# Protocol: finding a chosen effective electron mass within a set of crystals of four elements

Target: an effective electron mass of 0.30 mₑ, within 0.02 mₑ, among 11 crystals of four elements. Method: SCAN in VASP, one candidate per run. The geometries come from a prior relaxation with PBEsol, a method other than the one used for the properties.

Earlier calculations give the band gap for every candidate, as the following table shows.

```
candidate   structure  band gap (eV)
LaYAl2O6        I-42m           4.22
MnCdSeS            Cm           0.89
ScAlInN3           Cm           2.41
Zn3AlGaN4          Cc           1.10
Sr2ZrSnO6        Pmm2           3.31
Al5SbAs2P2      I-4m2           1.17
Li2NbSbO6      P4/mmm           1.67
AlGaSbP          Pmm2           0.46
LuGa2InO6       P-3m1           2.45
Mg2Pb3SeS4        R3m           0.52
Ba3Hf2TiO9      P-3m1           3.08
```

A guide for the search comes from earlier results for crystals of four elements. Within this group, a larger band gap mostly goes with a larger effective electron mass.

The first candidate is AlGaSbP, with an effective electron mass of 0.16 mₑ.

Since the value is too low, the next crystal should have a larger band gap. The choice is Li2NbSbO6, at 1.67 eV, and it yields 0.27 mₑ.

From the last two points, a straight line suggests a band gap of about 2.00 eV. Among those left, ScAlInN3 is closest at 2.41 eV. Its result is 0.32 mₑ.

This crystal is the one that was looked for, so the search ends here.